This section finds the biaxial strain in the (11-20) plane that gives HgCdSe2 (P3m1) a density of 7.263 g/cm³. The tolerance is 0.020 g/cm³. Stillinger-Weber calculations in LAMMPS 22 Jul 2025 are used. The available settings are -4.5, -3, -1.5 and 0 %. No other settings can be run.

The search begins at -1.5 %, which gives 7.128 g/cm³. The last result is too low, and stretching a crystal usually lowers its density. The next setting is -3 %. It yields 7.254 g/cm³. The result meets the target of 7.263 g/cm³ within the tolerance. The search ends after two runs.